Which of 11 crystals that contain gallium has a band gap of 1.45 eV, within 0.10 eV? We answer this by calculating one candidate at a time with LDA (VWN) in FLEUR MaX-R8.1. Structural relaxation was done beforehand, with LDA. Before the search, the mean atomic mass of each candidate is available. The values are these:

| candidate | structure | mean atomic mass (u) |
|---|---|---|
| AlGa2N3 | P3m1 | 34.74 |
| GaAl3N4 | P3m1 | 25.84 |
| Al2GaAs3 | I-4m2 | 58.08 |
| SmGa2Pd2 | I4/mmm | 100.53 |
| GaN | wurtzite | 41.87 |
| Ga3As2P | P3m1 | 65.00 |
| Ga4Fe2WMoGe4 | I-42m | 80.07 |
| AlGa3P4 | P-43m | 45.01 |
| Ga3SbAs2 | P3m1 | 80.13 |
| Ga3AsPN | P3m1 | 54.85 |
| ScGa3C | Pm-3m | 53.23 |

Among crystals that contain gallium, a higher mean atomic mass mostly goes with a smaller band gap, as earlier results show. We use this to choose which candidate to calculate.

The first calculation, for Ga3As2P, gives 0.81 eV. Since we are below the target, we move to a lower mean atomic mass. ScGa3C, at 53.23 u, gives 0.00 eV. The result for ScGa3C moved away from the target, against the rule of thumb. So the mean atomic mass is not all that counts. We continue the search. We are below the target and go to a lower mean atomic mass: the calculation for GaAl3N4, with a mean atomic mass of 25.84 u, yields 3.53 eV. From a linear estimate through the two most recent results, the target should lie at a mean atomic mass of about 41.98 u. The next candidate is GaN, with 41.87 u, and it gives 2.11 eV. Joining the two latest results by a straight line, we expect the target near a mean atomic mass of 49.32 u. We take AlGa3P4, whose mean atomic mass of 45.01 u is nearest, and obtain 1.43 eV. That meets the target of 1.45 eV, so the search stops with this crystal.